We wish to know the biaxial strain in the (001) plane at which the band gap of Rb3Na2Br5 (I4/mmm) comes to 4.92 eV, give or take 0.01 eV. Calculations with HSE06, carried out in the unnamed code, will settle the question. Before these calculations were made, each structure was relaxed using PBE. The calculations can be carried out only at the following settings: 0, +1.5, +3 and +4.5 %.

Starting at +3 %, the result is 4.87 eV.

The result falls short of the target, and one run gives no sense of direction, so the next trial is at +4.5 %. It returns 4.82 eV.

The straight line through the last pair of points crosses the target at about +1.5 %, so the next run is at +1.5 %, the nearest setting. It yields 4.92 eV.

That result is close enough to the target of 4.92 eV, and the search ends after three runs.